At which strain along [110] under uniaxial stress does the mean nearest-neighbour distance of Mg2ZnPd (P4/mmm) reach 2.7559 Å, within 0.0020 Å? We answer this with PBE calculations in SIESTA 5.4.2. Runs can be performed at -3, -2, -1 and 0 %, but not at any intermediate setting.

At 0 %, the first result is 2.7823 Å. The value we have is too high, and stretching a crystal usually moves its atoms apart. This places the next run at −2 %, which returns 2.7565 Å. This is within the tolerance, so the search ends here after two runs.